## Pressure required for a given mean nearest-neighbour distance in KHF2 (I4/mcm)

The pressure at which KHF2 (I4/mcm) attains a mean nearest-neighbour distance of 1.51 Å, within 0.01 Å, is sought through calculations with PBEsol in Quantum ESPRESSO. The computed data cover only the settings 0, 4, 8 and 16 GPa.

Initially, at 0 GPa, the value is 1.54 Å. With the current value too high, the search moves to 8 GPa, because pressure usually brings the atoms closer together. This setting gives 1.49 Å.

A linear estimate places the target at about 4.8 GPa. The run at the nearest setting, 4 GPa, yields 1.51 Å. This meets the target within the tolerance and concludes the search.